### A target formation energy among crystals of space group P1

The aim is to find, among 11 crystals of space group P1, a crystal whose formation energy is -0.8804 eV/atom within 0.0300 eV/atom. Each candidate is calculated in turn with PBEsol in VASP. Earlier calculations supply the mean nearest-neighbour distance for all candidates, which are listed here.

```
candidate       mean nearest-neighbour distance (Å)
TiSi2GeN4O2                                    1.72
YAl2Ga2InN6                                    1.95
Al3GaPN3                                       1.96
Al2Ga3InSb3As3                                 2.54
BPS3O                                          1.72
AuPtGe5Sn3                                     2.65
Al2Cu2TeSeS2                                   2.34
AlGaAsN                                        2.06
Zr3Si6Ge3N16                                   1.77
Ta3Nb3P4N2                                     2.38
Mg3Zn2Cd5Se4S6                                 2.45
```

The choice rests on earlier results for crystals of space group P1, in which a larger mean nearest-neighbour distance mostly comes with a higher formation energy. The first calculation, for AuPtGe5Sn3, gives -0.1026 eV/atom. Too high, so the search moves to a smaller mean nearest-neighbour distance. Al3GaPN3, at 1.96 Å, gives -0.8997 eV/atom. This crystal meets the target within the tolerance, which ends the search.